The share of Se replaced by Te at which ZrTiSe4 (single layer) reaches a given lattice parameter a

To find the share of Se replaced by Te at which ZrTiSe4 (single layer) has a lattice parameter a of 3.631 Å (within 0.010 Å), calculations were run with LDA using CP2K. The data set contains runs for 0, 12.5, 50, 75 and 100 %, and for no other settings.

Starting at 75 %, the calculation gives 3.674 Å.

This is too high. With one run it is not yet clear which way to go, so a second run is made at 100 %. It gives 3.748 Å.

A straight line through the last two runs reaches the target at about 60 %. The nearest available setting is 50 %, which gives 3.606 Å.

The results for 50 % and 75 % bracket the target of 3.631 Å. These are neighbouring settings, and neither gives a result inside the tolerance. The best available is 50 %, which gives 3.606 Å. Drawing a straight line between the two results, the target would be reached at about 59 %.

Below, the runs described in this section are gathered in one table, kept in the order in which they were made.

\begin{tabular}{lr}
\hline
share replaced (\%) & a (Å) \\
\hline
75 & 3.674 \\
100 & 3.748 \\
50 & 3.606 \\
\hline
\end{tabular}